# Matching a desired band gap within a set of crystals that contain zirconium

Which of 11 crystals that contain zirconium has a band gap of 4.3 eV, within 0.2 eV? We answer this by calculating candidates one by one with LDA in GPAW 26.7.0. All structures were first relaxed with r2SCAN and then used as they were.

The mean atomic mass of each candidate is already known and is listed below.

\begin{tabular}{lr}
\hline
candidate & mean atomic mass (u) \\
\hline
ZrHfO4 (I4\_1/a) & 55.6 \\
ZrTaPb2O6 (P4/mmm) & 78.3 \\
ZrTaCo4Si4 (Cmmm) & 62.0 \\
ZrHf2TiO8 (I-42m) & 52.0 \\
Zr3HfN4 (Cmmm) & 63.5 \\
BaSrZrHfO6 (P4/mmm) & 59.1 \\
ZrSnO4 (Cmmm) & 45.7 \\
ZrSe2 (P2\_1/c) & 83.1 \\
ZrSiGeO6 (P2) & 32.0 \\
ZrVCN (R3m) & 42.0 \\
ZrCo6Si2Ge4 (P-6m2) & 60.9 \\
\hline
\end{tabular}

Earlier results for crystals that contain zirconium show that those with a higher mean atomic mass mostly have a smaller band gap. This guides the choice of the next candidate. A first calculation for ZrSnO4 yields a band gap of 2.1 eV. The result is too low. Following the rule of thumb, we pick ZrSiGeO6, which has a lower mean atomic mass of 32.0 u, and obtain 4.4 eV. This crystal is the one we were looking for, found after two runs.